### Finding the pressure that gives SiO2 (P3_221) a chosen minimum direct gap

We want to find the pressure at which SiO2 (P3_221) has a minimum direct gap of 10.26 eV, give or take 0.01 eV. To get there we run GLLB-SC calculations in GPAW 26.7.0. Before any of this, the structures had already been relaxed with LDA. The settings we can run are 0, 1.5, 3 and 4.5 GPa, and those are the only ones available to us.

We begin at 0 GPa, which gives 10.20 eV. Starting at the edge of the available settings gave a value below what we want. Nothing lies past that edge, so the search can only continue inward, with 1.5 GPa. That run gives 10.26 eV. This result is close enough to the target of 10.26 eV, which ends the search.